### Search among crystals of space group Cm for a target band gap

This section records a search among 12 crystals of space group Cm for one with a band gap of 4.49 eV, within 0.20 eV. Each candidate was calculated in turn with mBJ in VASP. All calculations start from structures that I relaxed earlier with PBE.

Below, each candidate is listed with its known mean atomic mass.

| candidate | mean atomic mass (u) |
|---|---|
| AlGa6Sb2As5 | 75.96 |
| In3Sb2As | 110.48 |
| Ge2BiSbSe5 | 96.76 |
| MgZn3Cd3O7 | 47.83 |
| CuAg2TeS3I | 78.75 |
| In2SiGeO7 | 40.21 |
| ScAl4GaN6 | 25.55 |
| Ga2In3As2P3 | 72.67 |
| Cd3TeSeS | 95.98 |
| Al3InSb2P2 | 62.65 |
| Sc2SiGeO7 | 27.51 |
| Al2SiGeO7 | 24.24 |

For crystals of space group Cm, earlier results indicate that a higher mean atomic mass mostly goes with a smaller value of band gap, and I chose the candidates with this in mind. My first calculation was for Sc2SiGeO7. The result is 5.71 eV. Too high, so I looked for a higher mean atomic mass and took MgZn3Cd3O7 (47.83 u). The result is 2.02 eV. A straight line through the last two results puts the target at a mean atomic mass of about 34.23 u. Of the remaining candidates, In2SiGeO7 comes closest (40.21 u), and it gives 4.39 eV. So this is the crystal that the search was meant to find, reached after three runs.